**Crystals of space group I-4m2 that contain palladium screened for a target longitudinal speed of sound**

Calculations with PET-OMat-S in UPET 0.3.1 are used to identify which of 11 crystals of space group I-4m2 that contain palladium has a longitudinal speed of sound of 5.38 km/s, to within 0.09 km/s. They are done one candidate at a time.

For all candidates, the mean atomic mass is known in advance:

| candidate | mean atomic mass (u) |
|---|---|
| PdPtGe | 125 |
| CaCoPdP2 | 53 |
| HfPdRuSi2 | 88 |
| ZrFePdSi2 | 62 |
| CoPdB2 | 47 |
| TiFePdSi2 | 53 |
| Ni2PdPt | 105 |
| CoNi2Pd | 71 |
| HfFePdSi2 | 79 |
| SrZnPdGe2 | 81 |
| ZrPdRuSi2 | 71 |

In earlier results for crystals of space group I-4m2 that contain palladium, the mean atomic mass and the longitudinal speed of sound mostly move in opposite directions: a higher mean atomic mass goes with a lower longitudinal speed of sound. This is used to select the next candidate. The calculation for TiFePdSi2, the first candidate, yields 6.20 km/s. Too high. We move to a higher mean atomic mass and take CoNi2Pd, whose mean atomic mass is 71 u. The result is 5.34 km/s. The result falls within the tolerance, and the search among the crystals stops here after two runs.